### Finding the share of N replaced by P at which AlB2N3 (I-4m2) reaches a target density

At which share of N replaced by P does the density of AlB2N3 (I-4m2) reach 2.811 g/cm³, within 0.020 g/cm³? We answer this with MACE-MPA-0 calculations in MACE. We can only run the calculation at 0, 16.7, 50, 83.3 and 100 %. No other settings are available.

The first run, at 100 %, gives 2.772 g/cm³. The first run already sat at an end of the range and came out too low. So the search can only move in one direction. We try 50 % next. It gives 3.028 g/cm³. The target lies between the results at 50 % and 100 %. So we try 83.3 %, which lies between them. It gives 2.822 g/cm³. That is within the tolerance, so the search stops here. An interpolation between the runs puts exactly 2.811 g/cm³ at about 87.0 %.